At which share of Se replaced by S does the formation energy of Ti5Se4 (I4/m) reach −1.364 eV/atom, within 0.010 eV/atom? We answer this with r2SCAN calculations in VASP. Our choice is restricted to 0, 25, 50, 75 and 100 %, because these are the only settings at which a run can be done.

We start at 0 % and obtain −1.180 eV/atom. With the first run at one end of the range giving too high a value, the search can only continue toward the other end. The next step is 50 %, which yields −1.308 eV/atom. Fitting a straight line through the last two results gives about 72 %. The next run is at 75 %, as close as we can get, and it gives −1.363 eV/atom. Since this lies within the tolerance, we stop here.